Among 9 crystals that contain chlorine, we seek one whose minimum direct gap is 1.07 eV, to within 0.10 eV. Each candidate is calculated in turn with PBE, using CP2K. Earlier calculations provide the formation energy for every candidate. These values are collected below.

```
candidate,formation energy (eV/atom)
CsAu3PCl (P3m1),-0.3902
Ca2SbCl (P3m1),-1.4721
CsAu3SbCl (P3m1),-0.3161
CsAu3AsCl (P3m1),-0.3611
KLaCl4 (R-3m),-2.3380
Sr2SbCl (P3m1),-1.5411
GaAuAsCl (I2_12_12_1),-0.3091
Na2CuBr2Cl (P3m1),-1.1744
Cs2BrCl (P4mm),-1.9369
```

The choice is guided by a tendency seen in earlier results for crystals that contain chlorine: a higher formation energy mostly goes with a smaller minimum direct gap. The first candidate is Cs2BrCl. Its minimum direct gap comes out as 4.33 eV. The result exceeds the target. We therefore turn to CsAu3AsCl, whose formation energy is higher at -0.3611 eV/atom, and obtain 0.77 eV. The last two results suggest, on a straight line, a formation energy of about -0.4939 eV/atom. We therefore calculate CsAu3PCl, whose formation energy of -0.3902 eV/atom is the closest remaining, and obtain 0.71 eV. The result for CsAu3PCl has moved away from the target, contrary to the rule of thumb. Evidently the formation energy is not all that determines the outcome. The search continues. Since the value is too low, the next candidate should have a lower formation energy. We choose Na2CuBr2Cl (-1.1744 eV/atom), which gives 1.09 eV. This meets the requirement, and the search is complete after four runs.